# Finding a crystal with a wanted minimum direct gap among crystals that contain sodium

Using GPAW with PBE0@PBE, the minimum direct gap is calculated for one candidate at a time, to find which of 13 crystals that contain sodium has a value of 3.8 eV, within 0.2 eV. A separate method, PBEsol, was used to relax the crystal structures before these calculations were made.

Each candidate's mean atomic mass is known in advance and appears in the table below.

```
candidate,structure,mean atomic mass (u)
Na5InSe2S2,P2_1,45
Na2TaNbO6,Pm,42
NaAsF6,Fm-3m,26
Ba2NaClO6,Fm-3m,43
Na3PS4,I-43m,29
NaClF2,R-3m,24
NaNF6,Fm-3m,19
BaNaZrBiO6,F-43m,56
NaPF6,Fm-3m,21
Na3CaYTe4,P-43m,79
RbNaF2,R-3m,37
Ba2NaBrO6,Fm-3m,47
NaMgBO3,C2/c,18
```

Among crystals that contain sodium, the minimum direct gap has mostly been found to decrease as the mean atomic mass becomes higher in earlier results, so this helped decide which candidate to try next.

1. The search starts with NaClF2, which gives 6.1 eV.
2. The value is too high. The next choice is therefore Ba2NaClO6, which has a higher mean atomic mass of 43 u, and its result is 3.7 eV.

This is within the tolerance of the target, so this crystal is the one that was looked for.